Biaxial strain in the (001) plane as a control on the strain normal to the plane of NdS (rock salt)

Our target is a strain normal to the plane of 0.149 % for NdS (rock salt), within 0.030 %. We vary the biaxial strain in the (001) plane and calculate each setting with PBE in VASP. Runs are available at -2, -1, +1 and +2 % and at no other setting, so the answer must be one of these.

The first run, at +2 %, gives −0.346 %.

The last value is too low, and a crystal that is stretched in a plane usually gets thinner across it. So we step to +1 %, where the calculation returns −0.240 %.

The last two runs, joined by a straight line, put the target at about −2.7 %. We take −2 % as the nearest setting and find 0.289 %.

A linear estimate from the last two runs points to about −1.2 %. We run at −1 %, the closest setting we have, and get 0.149 %.

That value lies close enough to the target, 0.149 %, and we stop after four runs.